We search 15 crystals that contain aluminium for a minimum direct gap of 3.9 eV, allowing 0.2 eV. The candidates are calculated one after another with LDA, using GPAW 26.7.0. These calculations use structures that had already been relaxed with PBEsol.

We already know the mean atomic mass of each candidate. The values are these:

\begin{tabular}{lr}
\hline
candidate & mean atomic mass (u) \\
\hline
KAlO2 (Fd-3m) & 25 \\
AlGa2N3 (P3m1) & 35 \\
AlBN2 (R3m) & 16 \\
KAlSiO4 (P31c) & 23 \\
LuSc2AlO6 (P-6m2) & 39 \\
BaZrAl2O6 (R32) & 38 \\
AlAuTeS (I2\_12\_12\_1) & 96 \\
ScAl2InO6 (P-3m1) & 31 \\
YAlGa2N4 (P-42m) & 39 \\
CsAlO2 (Fd-3m) & 48 \\
Al4Ga3As5P2 (Cm) & 54 \\
Al3InAs4 (Amm2) & 62 \\
AlIn3N4 (P3m1) & 53 \\
LaLuAl2O6 (I-42m) & 46 \\
AlSbN2 (Cm) & 44 \\
\hline
\end{tabular}

In crystals that contain aluminium, as earlier results show, the minimum direct gap is mostly smaller where the mean atomic mass is higher. This points to which candidate to take.

We begin with AlIn3N4. Its minimum direct gap comes out as 0.3 eV. To bring the value up, we pick a crystal whose mean atomic mass is lower: AlBN2, at 16 u. The result is 3.9 eV. Since this result lies within the tolerance, this crystal is the one sought.